## Band gap of ZrO2 (I4_1/amd) as a function of thickness of a film with (001) faces

HSE06@PBE calculations with GPAW 26.7.0 locate the thickness of a film with (001) faces giving ZrO2 (I4_1/amd) a band gap of 5.18 eV (tolerance 0.02 eV). The underlying crystal structures were obtained by relaxation with PBE. The accessible settings are restricted to 5.4, 8.1, 10.8 and 13.5 Å.

The first run, at 10.8 Å, gives 5.09 eV. Too low, but the trend is not yet known. A second run at 5.4 Å yields 5.50 eV. The target lies between the results at 5.4 Å and 10.8 Å, so 8.1 Å is tried next. It gives 5.19 eV. This satisfies the tolerance, and the search is complete after three runs.